Which biaxial strain in the (001) plane brings the volume per atom of Ga2InBi3 (I-4m2) to 36.65 Å³, within 0.05 Å³? PBE calculations in VASP give the answer. Settings are limited to 0, +1, +2 and +3 %.

The search starts at 0 %, which gives 35.73 Å³. Stretching a crystal usually gives it more volume. With the current value too low, the next setting is +1 %, which yields 36.05 Å³. A straight line through the last two runs reaches the target at about +2.9 %. The nearest available setting, +3 %, gives 36.63 Å³. This is within tolerance of the target, so the search ends.

For reference, here are all runs described above, in the order they were made:

| strain (%) | volume per atom (Å³) |
|---|---|
| 0 | 35.73 |
| 1 | 36.05 |
| 3 | 36.63 |